Among 14 crystals with the cubic Laves structure, which one has a longitudinal speed of sound of 2.79 km/s, within 0.20 km/s? Calculations with SevenNet-0 in SevenNet 0.13.0 check one candidate at a time.

Each candidate has a known mean nearest-neighbour distance from earlier calculations. See the table.

| candidate | mean nearest-neighbour distance (Å) |
|---|---|
| KPb2 | 3.5943 |
| KP2 | 2.8849 |
| KSn2 | 3.4474 |
| ThNi2 | 2.7342 |
| NaBi2 | 3.5159 |
| MgZn2 | 2.7656 |
| ZrMn2 | 2.6303 |
| ScAl2 | 2.8368 |
| ZrZn2 | 2.7723 |
| ZrV2 | 2.7518 |
| ZrFe2 | 2.6358 |
| ZrCo2 | 2.5898 |
| HfZn2 | 2.7505 |
| GdCd2 | 3.1453 |

Earlier results for crystals with the cubic Laves structure help here. In these, the longitudinal speed of sound is mostly lower when the mean nearest-neighbour distance is larger. We begin with ZrCo2 and get 5.21 km/s. The result is above the target. We pick a crystal with a larger mean nearest-neighbour distance. This is GdCd2, at 3.1453 Å. It gives 2.71 km/s. The result for GdCd2 is 2.71 km/s. This meets the target of 2.79 km/s. The search took two runs.